# The mean nearest-neighbour distance of AlIn3Cu4O8 (P2/m) as a function of pressure

The aim is to find the pressure that brings the mean nearest-neighbour distance of AlIn3Cu4O8 (P2/m) to 1.8882 Å, within 0.0009 Å. Each run is an r2SCAN calculation in VASP 6.6.1. For reference, the available settings are 0, 2, 4 and 6 GPa, and no others.

We begin at 0 GPa, which gives 1.9067 Å. So far the result is too high, and pressure usually brings the atoms closer together. The search therefore continues with 2 GPa, and the value becomes 1.9001 Å. From the last two runs, a linear estimate gives roughly 5.6 GPa. The next run is at 6 GPa, the nearest available setting, with a result of 1.8884 Å. The value is now close enough to 1.8882 Å, and the search ends after three runs.